# Determination of the pressure that gives MgO (rock salt) the required band gap

The question addressed here is which pressure gives MgO (rock salt) a band gap of 4.60 eV, with a tolerance of 0.01 eV. The answer is obtained from PBE calculations in VASP 6.6.1. The set of admissible settings is restricted to 0, 1.5, 3 and 4.5 GPa.

The search begins at 0 GPa, where the result is 4.51 eV. With the first run placed at the limit of the range and its value below the target, the choice of direction is fixed. The workflow proceeds to 1.5 GPa, for which the result is 4.60 eV. The deviation from 4.60 eV is within the tolerance. The search is therefore complete after two runs.